For MgBe3Ge4P8 (C2), the biaxial strain in the (001) plane required to bring the minimum direct gap to 1.59 eV, within 0.02 eV, was established by a series of TASK calculations with GPAW. Prior to these calculations, all structures were relaxed at the HSE06 level. The available settings are restricted to -2.25, -1.5, -0.75 and 0 %.

At -0.75 %, a value of 1.75 eV was obtained. The value was too high. To establish the direction of the change, a further run was carried out at 0 %, which gave 1.87 eV. Linear estimation from the last two runs gives approximately -1.75 %. The calculation was therefore performed at -1.5 %, the nearest setting available, and gave 1.59 eV. The target is thus reached at -1.5 %, with 1.59 eV, after three runs in total.